The goal is a bulk modulus of 224.23 GPa, within 6.00 GPa, among 12 crystals that contain tungsten. Each candidate is calculated in turn, using PET-OMat-S in UPET. Below, each candidate is listed with its volume per atom from earlier calculations.

```
candidate  structure  volume per atom (Å³)
Ti2AlW2C3       P3m1                12.051
Zr2HfW3N6        P-6                11.905
TaW             Cmmm                17.073
V7WN8          P-3m1                 8.948
NbPdW2Si5         Cm                14.488
NbWSi3Ge        P4mm                14.634
AlRhRuW         P4mm                14.264
Ta2VW3C6          Cm                10.661
TiAlW4          Cmmm                16.000
Ta3VWC5          R3m                10.672
ReWO6         P4/mmm                14.015
Ta3WMo2N6         P3                11.202
```

The choice is guided by earlier results for crystals that contain tungsten: where the volume per atom is larger, the bulk modulus is mostly lower.

The first candidate is Ta2VW3C6, with a bulk modulus of 328.96 GPa.

Too high. Moving to a larger volume per atom, we try NbWSi3Ge (14.634 Å³) and get 177.39 GPa.

The linear estimate from the last two results is a volume per atom of about 13.406 Å³. ReWO6, with 14.015 Å³, is nearest among those left and gives 226.04 GPa.

That matches the target of 224.23 GPa, and the search among crystals stops here.